The question is which of 9 crystals of space group R-3m that contain selenium has a minimum direct gap of 1.34 eV, within 0.06 eV. The minimum direct gap is calculated for one candidate at a time with rVV10 in the unnamed code. The formation energy of each candidate is known from earlier calculations and is listed in the following table.

<table>
<tr><th>candidate</th><th>formation energy (eV/atom)</th></tr>
<tr><td>HfSe2</td><td>-1.2666</td></tr>
<tr><td>PbAs2Te2Se2</td><td>-0.1855</td></tr>
<tr><td>Sc2TeSe2</td><td>-1.4596</td></tr>
<tr><td>Bi2TeSe2</td><td>-0.3002</td></tr>
<tr><td>MgAl2Se4</td><td>-0.9614</td></tr>
<tr><td>Sc2Te2Se</td><td>-1.3054</td></tr>
<tr><td>La2SeCl2F2</td><td>-3.1651</td></tr>
<tr><td>As2Te2Se</td><td>-0.0520</td></tr>
<tr><td>MgSc2Se4</td><td>-1.3486</td></tr>
</table>

Earlier results for crystals of space group R-3m that contain selenium show that those with a higher formation energy mostly have a smaller minimum direct gap. This guides the choice of the next candidate. The first candidate is Bi2TeSe2, whose minimum direct gap comes out as 0.45 eV. Too low a result calls for a lower formation energy. The candidate MgSc2Se4, at -1.3486 eV/atom, gives 1.81 eV. A straight line through the last two results places the target at a formation energy of about -0.9863 eV/atom. Of the remaining candidates, MgAl2Se4 comes nearest (-0.9614 eV/atom), and it gives 0.85 eV. A straight line through the two latest results reaches the target at a formation energy near -1.1590 eV/atom. With -1.2666 eV/atom, HfSe2 is the nearest remaining candidate and gives 1.38 eV. The crystal sought has thereby been found, after four runs in total.